# Locating a target mean nearest-neighbour distance within crystals of two elements

From a set of 13 crystals of two elements, a crystal with a mean nearest-neighbour distance of 2.848 Å, within 0.040 Å, is to be found by successive r2SCAN+D3(BJ) calculations with VASP 6.6.1.

The candidates are listed below together with their known mean atomic masses.

| candidate | structure | mean atomic mass (u) |
|---|---|---|
| CaB6 | Pm-3m | 15 |
| TiBr4 | C2/c | 73 |
| GdP | rock salt | 94 |
| MoS2 | R3m | 53 |
| GaS | P-6m2 | 51 |
| CS2 | Pnma | 25 |
| Al2O3 | R3m | 20 |
| GeBr4 | P2_1/c | 78 |
| Ga2Se3 | P-3m1 | 75 |
| AsTe | rock salt | 101 |
| VSe4 | C2/c | 73 |
| In3Se4 | C2/m | 94 |
| RbBi2 | cubic Laves | 168 |

Candidates are selected on the basis that, for crystals of two elements, earlier results mostly link a higher mean atomic mass with a larger mean nearest-neighbour distance.

For MoS2, chosen as the starting candidate, the mean nearest-neighbour distance is found to be 2.400 Å. A higher mean atomic mass is sought next because the value is too low, and GdP, with a mean atomic mass of 94 u, gives 2.854 Å. This result is within the tolerance, so this crystal was identified as the one sought.